For AlGa3O6 (R3), we want a density of 6.0 g/cm³ (within 0.1 g/cm³) and ask which biaxial strain in the (0001) plane gives it. Calculations with MACE-MPA-0 in MACE 0.3.16 were used to find out. Only the settings -3, -1.5, 0, +1.5 and +3 % were possible for the runs.

At 0 %, the result is 5.7 g/cm³. Since stretching a crystal usually lowers its density and our value was too low, it made sense to try -3 % next. That run gave 6.0 g/cm³. That lies within the tolerance of the target, so no more runs are needed.